Using PBE in VASP, we search for the biaxial strain in the (001) plane at which the density of CoNi3Pd2 (Amm2) equals 10.00 g/cm³ within 0.01 g/cm³. The settings you can choose from are -3.6, -2.4, -1.2 and 0 %, and nothing in between can be run.

The first run, at −3.6 %, gives 10.19 g/cm³. We move to −1.2 %, since the value so far is too high and stretching a crystal usually lowers its density. This run gives 10.00 g/cm³. That is close enough to the target of 10.00 g/cm³, and we stop after two runs.